The task is to find the share of P replaced by N at which the density of InP (zinc blende) reaches 6.65 g/cm³, within 0.10 g/cm³. PBE calculations in the unnamed code provide the answer. The available runs cover 0, 25, 50, 75 and 100 % and no settings in between.

Starting at 0 %, the result is 4.58 g/cm³. The search opens at the extreme end of the range, and the result there is too low. That leaves settings on one side only. We run 50 % next and obtain 5.47 g/cm³.

Progress is in the right direction but insufficient, so we push on to 75 %. This gives 6.01 g/cm³. The step helps but does not reach the target. The next run, at 100 %, gives 6.65 g/cm³. That result meets the tolerance, and the search ends after four runs.